**Target band gap for Ge2SeS (Pmn2_1): search over biaxial strain in the (010) plane**

Using VASP 6.6.1 with G0W0@PBE, we vary the biaxial strain in the (010) plane for Ge2SeS (Pmn2_1) until its band gap comes to 1.48 eV, within 0.02 eV. Structures used here come from earlier relaxations with r2SCAN+rVV10. We can run the calculation at -0.8, 0, +0.8 and +1.6 %, but not at any other setting.

The first run, at −0.8 %, gives 1.14 eV. Run one was made at the edge of the available settings. Its value was too low, which leaves settings on one side only. Setting 0 % comes next and gives 1.31 eV. Drawing a straight line through the last two points gives about +0.80 %. The nearest setting we can use, +0.8 %, yields 1.44 eV. Since the last step fell short, we go on to +1.6 %, which returns 1.49 eV. This is within the tolerance, so the search stops here. By interpolation, the setting for exactly 1.48 eV lies near +1.440 %.